This section determines the thickness of a film with (100) faces for which FeCo (Cmmm) has a density of states near the Fermi level of 1.06 states/eV per atom, with a tolerance of 0.01 states/eV per atom. The calculations were done with VASP at the PBEsol level. Permitted settings for the runs: 4.2, 5.6, 6.9 and 8.3 Å.

Run 1 at 5.6 Å gives 1.16 states/eV per atom. As the value is too high and one run gives no direction, a second calculation is performed at 4.2 Å, with the result 1.39 states/eV per atom.

Direction incorrect. The next run at 8.3 Å, on the other side, gives 1.04 states/eV per atom. The runs at 5.6 Å and 8.3 Å enclose the target. The intermediate setting 6.9 Å gives 1.06 states/eV per atom. This is within the tolerance, and the search ends.